**Solution: a crystal among crystals of space group P-42_1m with a set Debye temperature**

The task is to find, among 8 crystals of space group P-42_1m, one whose Debye temperature is 252.0 K to within 10.0 K. Each candidate is calculated separately with SevenNet-0 in SevenNet.

Earlier calculations give the mean nearest-neighbour distance of each candidate, as listed in the table below.

| candidate | mean nearest-neighbour distance (Å) |
|---|---|
| TiSiO4 | 1.816 |
| Y2Si3As4O3 | 2.070 |
| MgSb2O6 | 1.962 |
| TlBiF4 | 2.324 |
| Y2Si3P4O3 | 2.012 |
| MgTa2O6 | 1.939 |
| HfGeO4 | 1.949 |
| VGeO4 | 1.918 |

The choice is guided by earlier results for crystals of space group P-42_1m, in which a larger mean nearest-neighbour distance mostly comes with a lower Debye temperature. The search starts with TlBiF4, which gives 137.4 K. To bring the value up, we pick a crystal whose mean nearest-neighbour distance is smaller: Y2Si3As4O3, at 2.070 Å. The result is 248.3 K. No further crystals need to be checked, since this one is within the tolerance of the target.